The question is which of 11 crystals that contain zinc has an effective electron mass of 0.27 mₑ, within 0.01 mₑ. The effective electron mass is calculated with PBE in VASP, one candidate at a time.

The table below lists the band gap of each candidate, as known from earlier calculations.

\begin{tabular}{lr}
\hline
candidate & band gap (eV) \\
\hline
Zn4Te2SeS (Pmm2) & 0.866 \\
ZnCd3Te2Se2 (Cmm2) & 0.452 \\
Mg2ZnCdTe4 (P1) & 1.334 \\
Mg5ZnHg2Se4S4 (P1) & 1.372 \\
ZnGa4HgS8 (C2) & 1.639 \\
Mg3ZnSi2Ge2N8 (P1) & 2.950 \\
MgZn2Cd2Te5 (R3m) & 0.777 \\
Zn4TeS3 (Cm) & 0.806 \\
Mg4Zn3O7 (Imm2) & 2.085 \\
Mg7ZnO8 (P2/m) & 3.614 \\
Mg2Zn3CdO6 (C2) & 1.128 \\
\hline
\end{tabular}

The choice is guided by a trend seen in earlier results for crystals that contain zinc: a larger band gap mostly goes with a larger effective electron mass.

The first candidate is Zn4Te2SeS, and its effective electron mass comes out as 0.10 mₑ. To bring the value up, Mg3ZnSi2Ge2N8 is next, as its band gap is larger (2.950 eV). The result is 0.28 mₑ. It falls within the tolerance, so the crystal has been found.